Using vdW-DF-C09 in SIESTA, we calculate the formation energy of 13 crystals that contain cobalt one by one until one reaches -0.90 eV/atom within 0.04 eV/atom. The known mean atomic mass of all candidates appears in the table below.

| candidate | structure | mean atomic mass (u) |
|---|---|---|
| CoPtSeO | R3m | 87.25 |
| LaCo2Ge2 | I4/mmm | 80.41 |
| Co2NiCu | Pmm2 | 60.03 |
| CoMo3 | P4/mmm | 86.70 |
| TiCo2Sn | Heusler | 71.11 |
| CoCuSnBi | P3m1 | 112.54 |
| CoPdSeO | R3m | 65.08 |
| Co5CuTe8 | F-43m | 98.50 |
| CoPt | CsCl type | 127.01 |
| LaCoNiGe2 | P4/nmm | 80.36 |
| SrCo2P2 | I4/mmm | 53.49 |
| SrCoO3 | cubic perovskite | 38.91 |
| Co2NiPdSn4 | P-3m1 | 94.73 |

Earlier results for crystals that contain cobalt show that those with a higher mean atomic mass mostly have a higher formation energy. This guides the choice of candidates.

1. Our first calculation, on LaCo2Ge2, returns -0.59 eV/atom.
2. The result exceeds the target. We therefore pick TiCo2Sn, whose mean atomic mass is lower at 71.11 u, and obtain -0.39 eV/atom.
3. Contrary to the rule of thumb, TiCo2Sn takes the value further from the target. The mean atomic mass alone does not decide the outcome, and we continue. Since the value lies above the target, we choose a lower mean atomic mass and calculate SrCo2P2 (53.49 u), which gives -0.92 eV/atom.

That matches the target of -0.90 eV/atom, and the search stops after three runs.